This search asks which of 10 crystals of space group P2_1 that contain oxygen has a minimum direct gap of 6.8 eV, within 0.1 eV. We calculate the minimum direct gap with PBE0@PBE in GPAW, one candidate at a time. Before these calculations, we relax all crystal structures with PBEsol.

We already know the mean atomic mass of every candidate, as the following table shows.

```
candidate,mean atomic mass (u)
YTaO4,55.64
ZrHfO4,55.62
LuNbO4,55.31
CaLiSnHO4,28.84
SiGeN2O,28.95
CaLiGeHO4,23.08
AlNO4,17.50
CaLiSiHO4,17.51
AlPO4,20.33
Cd3Se3O10,45.88
```

In earlier results, crystals of space group P2_1 that contain oxygen whose mean atomic mass is higher mostly show a minimum direct gap that is smaller. The choice of candidates relies on this. For LuNbO4, the first candidate, the calculation yields 5.7 eV. Since the value is too low, we move to a lower mean atomic mass and calculate Cd3Se3O10 (45.88 u), which yields 5.7 eV. The result falls short of the target. We pick CaLiSnHO4, with a lower mean atomic mass of 28.84 u, and obtain 5.1 eV. The result for CaLiSnHO4 moves away from the target, against the rule of thumb, so the mean atomic mass is not all that counts. Since the value is too low, we move to a lower mean atomic mass and calculate AlNO4 (17.50 u), which yields 8.5 eV. A linear estimate through the last two results gives a mean atomic mass of about 23.17 u for the target. CaLiGeHO4, at 23.08 u, comes closest among those left and yields 6.8 eV. With this result inside the tolerance, the search is complete.